# Crystals of four elements: crystal with a given density

Question: which of the 13 crystals of four elements has a density of 4.605 g/cm³, within 0.200 g/cm³? The density is calculated with PET-OMat-S in UPET, one candidate at a time.

Each candidate, with its mean atomic mass, which is already known:

| candidate | mean atomic mass (u) |
|---|---|
| Si5GeSnC3 (Cm) | 36.8 |
| MgCuSbBr (P4/mmm) | 72.4 |
| Pd3PtSi2Ge2 (Pm) | 89.5 |
| ScAl2FeO6 (P-3m1) | 25.1 |
| AlGa3Sb2As2 (Fmm2) | 78.7 |
| La3Mg3Ga2Tl (P-6) | 92.6 |
| YZrCu2Ru2 (P3m1) | 84.9 |
| ZrHfTi2N2 (Cmmm) | 65.6 |
| MnFe2Co3Ni6 (Pmm2) | 58.0 |
| Al4Ga3As2P5 (R3m) | 44.4 |
| Sc2Al3GaN6 (C2/m) | 27.1 |
| Cr4GaTlC2 (P-6m2) | 63.3 |
| Zn4CdTe4Se (Imm2) | 96.3 |

In earlier results for crystals of four elements, the density is mostly higher where the mean atomic mass is higher. This is used to select among the candidates.

The first candidate is La3Mg3Ga2Tl. Its density: 5.731 g/cm³.

Too high. Next candidate, lower in mean atomic mass: AlGa3Sb2As2 (78.7 u), with 4.866 g/cm³.

Estimate (straight line, last two results): mean atomic mass of 74.5 u. Remaining candidate closest to it: MgCuSbBr, 72.4 u. Result: 5.168 g/cm³.

Against the rule of thumb, MgCuSbBr moved the result away from the target. Mean atomic mass alone does not decide, and the search goes on. Since the last result is too high, the next candidate has a lower mean atomic mass: ZrHfTi2N2, at 65.6 u, giving 7.708 g/cm³.

Result for ZrHfTi2N2: further from the target, against expectation from mean atomic mass. The search continues nonetheless. Since the last result is too high, the next candidate has a lower mean atomic mass: Sc2Al3GaN6, at 27.1 u, giving 4.627 g/cm³.

The target is 4.605 g/cm³, and this crystal meets it. Total: five runs.